At which biaxial strain in the (001) plane does the strain normal to the plane of CsCdIF2 (Pmmm) come to 0.4 %, to within 0.1 %? This question is addressed through PBE calculations carried out in GPAW. The available settings are limited to -1, -0.5, +0.5 and +1 %, and calculations at intermediate values are not possible.

The initial run was made at +1 % and produced −0.9 %. Because a crystal that is stretched in a plane usually gets thinner across it, a value that is too low indicates which side of the range to pursue. The run at +0.5 % was chosen on that basis and yields −0.4 %. A straight line through the last two runs reaches the target at about −0.30 %. The nearest available setting is −0.5 %, which gave 0.4 %. This value agrees with the target of 0.4 % within the tolerance, and the search ends here.